# Finding the biaxial strain in the (100) plane that gives B3PN2 (Imm2) a chosen maximum zone-centre phonon frequency without LO shift

At which biaxial strain in the (100) plane does the maximum zone-centre phonon frequency without LO shift of B3PN2 (Imm2) reach 936.46 cm⁻¹, to within 4.00 cm⁻¹? Calculations with PBEsol in VASP are used to find out. Runs are possible at 0, +1.2, +2.4 and +3.6 % and at no other settings.

A first calculation at 0 % yields 992.30 cm⁻¹. With the first setting already at the limit of the range and its result too high, every remaining candidate lies on one side. Next in line is +1.2 %, with a result of 960.66 cm⁻¹.

The last two points, joined by a straight line, reach the target at about +2.1 %. The closest available setting, +2.4 %, gives 934.86 cm⁻¹. The result falls within the tolerance, so no further runs are needed. In all, three runs were made.

Taken together, the runs form the table below, arranged in the order in which they were made.

| strain (%) | max. phonon at Γ, no LO shift (cm⁻¹) |
|---|---|
| 0 | 992.30 |
| 1.2 | 960.66 |
| 2.4 | 934.86 |